### Finding the share of Si replaced by Ge that gives MnSi (P2_13) its target Sommerfeld coefficient

This memo tracks a search: for MnSi (P2_13), what share of Si replaced by Ge brings the Sommerfeld coefficient to 6.068 mJ/(K²·mol of atoms) within 0.200 mJ/(K²·mol of atoms)? Each run uses PBEsol+DMFT in w2dynamics. We did not relax the structures in this step. That had already been done with PBEsol. The DMFT results are for the paramagnetic state at 600 K. The settings available for runs are 0, 25, 50, 75 and 100 %, and only those.

Starting point: 0 %, which gives 5.371 mJ/(K²·mol of atoms). The starting run used an end-of-range setting, and the result undershot. Only one side is left to try, so 50 % comes next, with a result of 6.801 mJ/(K²·mol of atoms). The straight line through the two most recent runs hits the target around 24 %. At 25 %, the nearest available setting, we get 6.009 mJ/(K²·mol of atoms). The search ends here, since this is within the tolerance. Total: three runs.